Calculations with r2SCAN in VASP 6.6.1 were made, one candidate at a time, to find which of 13 crystals that contain tin had an effective hole mass of 1.635 mₑ within 0.060 mₑ.

Earlier calculations had already given the band gap of every candidate. These values are listed below.

| candidate | structure | band gap (eV) |
|---|---|---|
| SnSiO4 | P6_3 | 3.77 |
| SnPb4Se2S3 | I4/mmm | 0.36 |
| SiSn3O8 | P2/m | 2.21 |
| ZnCdCu4Sn2S8 | C2 | 0.39 |
| TiSnF6 | Fm-3m | 2.73 |
| Si22SnC | Amm2 | 0.53 |
| TiSn3Se2S6 | C2 | 0.50 |
| Si4GeSn | Imm2 | 0.38 |
| CdCu2SnS4 | I-42m | 0.31 |
| Si3Ge5Sn2 | Imm2 | 0.48 |
| ZrSnS4 | Pc | 0.68 |
| Hf3SnPb2O9 | P4/mmm | 2.58 |
| Sn2AsP | R3m | 0.95 |

For crystals that contain tin, a larger band gap had mostly gone with a larger effective hole mass in earlier results, and this was used to decide which candidate to try.

The calculation for ZnCdCu4Sn2S8, taken first, gave 0.310 mₑ. The value was below the target. A larger band gap was needed, and SiSn3O8, at 2.21 eV, gave 1.620 mₑ. This one fell within the tolerance and was taken as the result of the search for 1.635 mₑ.